**Shear strain ε_xy as a control on the shortest interatomic distance of SiC (zinc blende)**

We want the shortest interatomic distance of SiC (zinc blende) at 1.870 Å, within 0.001 Å. Calculations with r2SCAN in the unnamed code tell us which shear strain ε_xy achieves this. Here the calculation accepts only a few settings, namely 0, +0.29, +0.57, +0.86, +1.14, +1.43, +1.71 and +2 %.

At 0 %, our first run yields 1.886 Å. Our first choice is the setting at one end of the range, and the result is too high. Only one side is left to search. We continue with +1.14 %, which gives 1.877 Å. A linear estimate from the last two runs points to about +2.03 %. We run at +2 %, the closest setting we have, and get 1.870 Å. With this value inside the tolerance, the search is complete after three runs.